# Tuning the maximum atomic spin moment of MnSnO3 (R3c) by biaxial strain in the (0001) plane

Target: maximum atomic spin moment of MnSnO3 (R3c) equal to 4.273 μB, tolerance 0.004 μB. Variable: biaxial strain in the (0001) plane. Method: PBEsol. Program: VASP. Runs are available only at the following settings: -4.5, -3, -1.5 and 0 %.

First run: setting -1.5 %, result 4.300 μB. Result too high. To establish the direction, the next run is at 0 %: 4.321 μB.

From a linear estimate the target lies at about -3.4 %. At -3 %, the nearest available setting, the value is 4.273 μB. The search is terminated: the tolerance is satisfied after three runs.